Which biaxial strain in the (0001) plane gives LiTi3S6 (P-3m1) a mean nearest-neighbour distance of 2.422 Å, within 0.001 Å? Each run is a PBE+D3(BJ) calculation in the unnamed code. Runs are limited to 0, +1, +2 and +3 %.

At +3 % the calculation gives 2.448 Å. The value so far is too high. Since stretching a crystal usually moves its atoms apart, the next setting is +2 %, which gives 2.440 Å. Drawing a straight line through the last two results gives about -0.2 %. 0 % is the nearest setting and yields 2.422 Å. That is near enough to 2.422 Å, so the search ends after three runs.